# Thickness of a film with (110) faces as a route to a target band gap in HgSe (zinc blende)

Calculations with SCAN in VASP 6.6.1 are used to find the thickness of a film with (110) faces at which HgSe (zinc blende) has a band gap of 0.726 eV. A deviation of up to 0.050 eV is accepted. The structures come from an earlier relaxation with r2SCAN. The search is limited to the settings 4.3, 8.7, 13 and 17.4 Å, since runs are possible there and nowhere else.

A first run at 4.3 Å gives 1.247 eV. An end setting was tried first, and the value it gave lies above the target. The remaining candidates are therefore all on one side. 13 Å is next and yields 0.400 eV.

Between 4.3 Å and 13 Å the value passes the target. A run at 8.7 Å in that range gives 0.707 eV. This is within the tolerance. The search is complete.